# Selecting one of the crystals that contain zinc by its volume per atom

Which of 11 crystals that contain zinc reaches a volume per atom of 21.3 Å³, within 0.6 Å³? To answer this, I computed the volume per atom of one candidate at a time with LDA in SIESTA.

For all candidates the mean atomic mass is available beforehand. I list it in the following table.

```
candidate           mean atomic mass (u)
MgZr4ZnO10 (Amm2)                     38
Na2Zn2TeC (Pmm2)                      53
ZnPbS2 (P-6m2)                        84
Hf2Zn2GeO8 (C2/m)                     53
Zn2Cd2TeSe3 (R3m)                     90
ZnCd2Hg2Se5 (Imm2)                   109
Zn5Se2S3 (R3m)                        58
ZnCdTe2 (P3m1)                       108
ZnSnO2 (P4mm)                         54
Sr2ZnWO6 (Fm-3m)                      52
Zn4SeS3 (Pm)                          55
```

The choice of candidates was guided by earlier results for crystals that contain zinc, in which a higher mean atomic mass was mostly accompanied by a larger volume per atom. The first candidate was ZnSnO2, for which I obtained a volume per atom of 15.8 Å³. That is too low. Moving to a higher mean atomic mass, I calculated ZnPbS2, whose mean atomic mass is 84 u, and found 25.2 Å³. The value exceeds the target. I therefore chose a candidate with a lower mean atomic mass, namely Zn5Se2S3 (58 u), and obtained 20.2 Å³. After three runs, the search ends without a match. The results so far, together with the rule that guided the search, place the wanted crystal at a mean atomic mass between 58 u and 84 u, yet none of the untried candidates falls in that interval. The closest value I obtained was 20.2 Å³, for Zn5Se2S3.